# AlSb (zinc blende): finding the thickness of a film with (110) faces that gives a chosen ionisation energy

Which thickness of a film with (110) faces brings the ionisation energy of AlSb (zinc blende) to 4.685 eV, within 0.006 eV? Calculations with PBE, carried out in GPAW 26.7.0, settle this. Before these calculations, the structures were relaxed with r2SCAN. Only the settings 6.6, 8.7, 10.9 and 13.1 Å can be computed.

We begin at 13.1 Å. The result is 4.673 eV.

With the first run at the edge of the range and its value too low, one side of the range is closed. The next run is at 10.9 Å. Its value is 4.688 eV. The result falls within the tolerance around the target. The search is complete after two runs.